To find which of 12 crystals of space group R3 reaches a band gap of 3.88 eV within 0.20 eV, the band gap is calculated for one candidate after another with PBEsol in VASP 6.6.1. Candidates and their formation energy, from prior calculations:

| candidate | formation energy (eV/atom) |
|---|---|
| MnAlBi2O6 | -1.8149 |
| GaFeAs2O6 | -1.3511 |
| Cu2GeSnO6 | -1.1989 |
| Mg2SiGeO6 | -2.5628 |
| HfCdCuSnO6 | -1.8445 |
| LaScAl2O6 | -3.3604 |
| MnNiO3 | -1.3939 |
| LaLu2AlO6 | -3.3340 |
| LuScAl2O6 | -3.3567 |
| VCd2BO6 | -1.8303 |
| CrPt3Si4 | -0.4753 |
| Cd2GePbO6 | -1.2291 |

Among crystals of space group R3, a higher formation energy mostly goes with a smaller band gap, according to earlier results. The search uses this.

The first candidate is LaScAl2O6, with a calculated band gap of 4.44 eV. The value is above the target, so LaLu2AlO6 comes next. Its formation energy, -3.3340 eV/atom, is higher, and its result is 3.85 eV. This is the crystal that was looked for, after two runs.